# Finding a crystal with a chosen minimum direct gap among crystals that contain molybdenum

To find which of 12 crystals that contain molybdenum has a minimum direct gap of 1.087 eV within 0.030 eV, I calculated the minimum direct gap for one candidate at a time with LDA in CP2K 2026.2.

Previous calculations have already provided the mean nearest-neighbour distance of all candidates, as shown here:

| candidate | mean nearest-neighbour distance (Å) |
|---|---|
| Mo4Te7S (Pm) | 2.627 |
| MoSe2 (R3m) | 2.511 |
| Mo2TeS3 (P3m1) | 2.446 |
| Mo4Se5S3 (Cm) | 2.436 |
| Mo2Te3Se (P2_1/m) | 2.612 |
| MoSe2 (P6_3/mmc) | 2.511 |
| Mo2SeS3 (Pm) | 2.406 |
| MoS2 (R3m) | 2.386 |
| MoTe2 (P6_3/mmc) | 2.709 |
| MoAsBr (R3m) | 2.542 |
| MoAsF (R3m) | 2.275 |
| Mo2Se3S (Imm2) | 2.467 |

Looking at earlier results for crystals that contain molybdenum, the ones with a larger mean nearest-neighbour distance mostly show a smaller minimum direct gap, so the mean nearest-neighbour distance serves as a guide in the choice.

The first candidate is Mo2Te3Se, and its minimum direct gap comes out at 0.872 eV. To bring the value up, the next candidate needs a smaller mean nearest-neighbour distance. That is MoAsBr, with 2.542 Å, which gives 0.744 eV. Contrary to the rule of thumb, MoAsBr ends up further from the target, so other things besides the mean nearest-neighbour distance matter. We are below the target, so I chose Mo4Se5S3, which has a smaller mean nearest-neighbour distance (2.436 Å). The calculation gives 1.385 eV. The linear estimate through the last two runs is a mean nearest-neighbour distance near 2.485 Å. The best match left is Mo2Se3S, with 2.467 Å, giving 1.081 eV. So this crystal is the one, found after four runs.